The task is to find the strain along [001] under uniaxial stress at which Al2InSb3 (Cm) has a band gap of 0.818 eV. A deviation of 0.030 eV is allowed. Each run uses r2SCAN in VASP 6.6.1. Only a fixed set of settings is available. These are 0, +1.5, +3 and +4.5 %.

The first setting tried is 0 %. It yields 1.155 eV. The first run used the setting at one end of the range, and its result was too high. Only settings on one side of it are left. The next run uses +1.5 %. It gives 1.029 eV. The last two runs give a linear estimate of about +4.0 %. The nearest available setting is +4.5 %. There we get 0.734 eV. Draw a straight line through the last two results. It meets the target near +3.6 %. The closest setting we can use is +3 %, which gives 0.888 eV. No setting meets the tolerance. The neighbouring settings +3 % and +4.5 % bracket the target of 0.818 eV. The closest result comes from +3 % and is 0.888 eV. A straight line between the two results gives about +3.7 % for the target.

The table below lists all runs described above, in the order in which they were made.

| strain (%) | band gap (eV) |
|---|---|
| 0 | 1.155 |
| 1.5 | 1.029 |
| 4.5 | 0.734 |
| 3 | 0.888 |